## The defect formation energy of tungsten vacancies and a search for a chosen value

My aim was to find a crystal among 11 tungsten vacancies with a defect formation energy of 1.70 eV, allowing a deviation of 0.10 eV. Each candidate was calculated separately with PET-OMAD-S in UPET 0.3.1. The table below lists the maximum shift of a host atom of each candidate, taken from earlier calculations.

```
candidate  crystal structure                                               defect  max. shift of a host atom (Å)
RuWN2                   P3m1            W vacancy (site 1 of 2), cell of 31 atoms                          0.288
WMo3N4                 P-3m1                          W vacancy, cell of 31 atoms                          0.113
WP                      Pnma                          W vacancy, cell of 31 atoms                          0.163
HfW5N6                 P-31m            W vacancy (site 1 of 3), cell of 35 atoms                          0.267
WSiGe                   C2/m                          W vacancy, cell of 35 atoms                          0.117
Ti5Ru4W               P4/mmm                          W vacancy, cell of 39 atoms                          0.046
VWN2                    Imm2                          W vacancy, cell of 31 atoms                          0.106
W3Si4Ge2                Fmm2  W vacancy (next to 2 Ge and 8 Si), cell of 26 atoms                          0.119
W2Mo                   P-3m1                          W vacancy, cell of 26 atoms                          0.026
Ti3WSi4                 Pmm2                          W vacancy, cell of 31 atoms                          0.140
NbW2                  I4/mmm                          W vacancy, cell of 26 atoms                          0.068
```

Earlier results for tungsten vacancies show that those with a larger maximum shift of a host atom mostly have a lower defect formation energy. I used this to guide my choice. I began the search with the W vacancy in RuWN2 and obtained -0.34 eV. Since the result was below the target, I moved to a smaller maximum shift of a host atom and tried the W vacancy in Ti3WSi4 (0.140 Å), which gave 1.68 eV. This crystal matches the target of 1.70 eV within the tolerance, which ended my search.